## Crystals with the cubic Laves structure: search by maximum zone-centre phonon frequency without LO shift

This search goes through 13 crystals with the cubic Laves structure until one reaches a maximum zone-centre phonon frequency without LO shift of 287 cm⁻¹ within 8 cm⁻¹. Calculations use SevenNet-l3i5 in SevenNet, one candidate at a time.

The mean atomic mass is available for each candidate beforehand:

| candidate | mean atomic mass (u) |
|---|---|
| NaAu2 | 138.98 |
| CaPd2 | 84.31 |
| NbZn2 | 74.56 |
| HfFe2 | 96.73 |
| MgCu2 | 50.47 |
| NaAg2 | 79.58 |
| NaPt2 | 137.72 |
| HfW2 | 182.06 |
| ScFe2 | 52.22 |
| Li2Lu | 62.95 |
| Li2La | 50.93 |
| HfNb2 | 121.43 |
| HfMo2 | 123.46 |

In earlier results for crystals with the cubic Laves structure, the maximum zone-centre phonon frequency without LO shift is mostly lower where the mean atomic mass is higher. The search relies on this within these crystals.

First, NbZn2 is calculated, giving a maximum zone-centre phonon frequency without LO shift of 340 cm⁻¹. Above the target, so the search turns to a higher mean atomic mass. HfFe2, at 96.73 u, yields 355 cm⁻¹. This runs against the rule of thumb. The result for HfFe2 lies further from the target, so the mean atomic mass does not tell the whole story. Since the value is too high, we choose HfMo2, whose mean atomic mass is higher at 123.46 u. The result is 235 cm⁻¹. A straight line through the two latest results suggests a mean atomic mass of about 111.88 u. The next run is for HfNb2, at 121.43 u, and gives 282 cm⁻¹. It is the crystal that was looked for, found after four runs.